# Adjusting strain along [0001] under uniaxial stress to reach a set band gap for CaTiMoO6 (P312)

The band gap of CaTiMoO6 (P312) is to be brought to 2.69 eV (tolerance 0.01 eV) by varying the strain along [0001] under uniaxial stress. Each run uses PBEsol in GPAW. The calculations can be done at -2, -1, 0, +1 and +2 % and at no other settings.

The first calculation, at −2 %, yields 2.60 eV. The starting setting was the end of the available range, and its value was too low. The search can move in one direction only. Next: 0 %, giving 2.66 eV.

Straight-line estimate: +1.0 %. Next run at the nearest available setting, +1 %. Result 2.69 eV. The target was 2.69 eV, and this result is within tolerance. Done.